**Search for a target volume per atom among crystals that contain gallium**

To find which of 13 crystals that contain gallium has a volume per atom of 11.95 Å³ within 0.60 Å³, candidates are calculated singly with PBEsol in Quantum ESPRESSO 7.5.

For each candidate, the mean atomic mass is known in advance:

| candidate | structure | mean atomic mass (u) |
|---|---|---|
| AlGaIn4As5P | Cm | 80.1 |
| GaIr | Pnma | 131.0 |
| Ga4SbAs2P | R3m | 72.7 |
| AlGa3P4 | P-4m2 | 45.0 |
| Sc4Ga2PtIr | R-3m | 88.3 |
| Al2GaBi3 | P3m1 | 125.1 |
| Ga3AsP2 | Imm2 | 57.7 |
| AlGa2As2N | I-4m2 | 55.0 |
| GaIn2P3 | P3m1 | 65.4 |
| GaAuO2 | P6_3/mmc | 74.7 |
| AlGa2N3 | P3m1 | 34.7 |
| ScGaB2N4 | Amm2 | 24.0 |
| AlGa2AsN4 | P-4m2 | 37.2 |

Among crystals that contain gallium, a higher mean atomic mass has mostly gone with a larger volume per atom in earlier results. The search uses this to pick the next candidate.

GaIn2P3 comes first and gives a volume per atom of 23.64 Å³.

The target lies below this value, so AlGa2N3, at a lower mean atomic mass of 34.7 u, is calculated next: 11.08 Å³.

Linear estimation places the target at a mean atomic mass near 36.8 u. Among the candidates left, AlGa2AsN4 lies nearest, at 37.2 u, and its result is 12.11 Å³.

The target is met by AlGa2AsN4, at 12.11 Å³, after three runs.